We wish to determine the biaxial strain in the (001) plane that brings the density of CaCu2O4 (I4_1/a) to 5.15 g/cm³, to within 0.02 g/cm³. The calculations are made in VASP with PBEsol. Only the settings -4.5, -3, -1.5 and 0 % are available for the calculations.

We begin at 0 % and obtain 5.04 g/cm³. Our result is too low, and we use what is known to decide the next step. As stretching a crystal usually lowers its density, the appropriate setting is -1.5 %. With it we obtain 5.15 g/cm³. Since this value is close enough to the target of 5.15 g/cm³, the search is complete. It took two runs.